The question addressed here was at which strain along [1-100] under uniaxial stress the mean nearest-neighbour distance of SiC (R3m) would equal 1.899 Å to within 0.001 Å. It was answered with PBE calculations in Quantum ESPRESSO. The grid of settings comprised -1.5, -0.75, 0, +0.75 and +1.5 % only.

The first run, at 0 %, gave 1.894 Å. The result was too low. It is known that stretching a crystal usually moves its atoms apart. The search therefore moved to +0.75 %, and this run gave 1.897 Å. A linear estimate from the last two runs placed the target near +1.25 %, so the next run was made at +1.5 %, the closest available setting. It gave 1.899 Å. The run at +1.5 % gave 1.899 Å, which met the target of 1.899 Å.

The following table summarizes every run carried out for this section, in chronological order.

```
strain (%)  mean nearest-neighbour distance (Å)
0                                         1.894
0.75                                      1.897
1.5                                       1.899
```